I looked for the biaxial strain in the (001) plane at which the mean nearest-neighbour distance of ZrHfTi2O8 (C222) comes to 1.9999 Å, within 0.0008 Å, using PET-OMat-S in UPET. Runs are possible only at -1.5, -0.75, 0, +0.75 and +1.5 %.

The first setting is +1.5 %. The result is 2.0082 Å. The value so far is too high. Since stretching a crystal usually moves its atoms apart, the next run was 0 %, which gave 2.0003 Å. That is close enough to 1.9999 Å, so no further runs are needed.